Rigid-ion Morse calculations in LAMMPS are used to find the biaxial strain in the (0001) plane at which the volume per atom of AlCuO2 (R-3m) equals 9.468 Å³ to within 0.030 Å³. Runs are available at -3, -2, -1 and 0 % and at no other settings.

At 0 %, the starting point, the calculation yields 9.840 Å³. The value obtained so far is too high. Since stretching a crystal usually gives it more volume, the next run uses -2 %, which gives 9.475 Å³. The result is close enough to the target of 9.468 Å³, and no further runs are needed.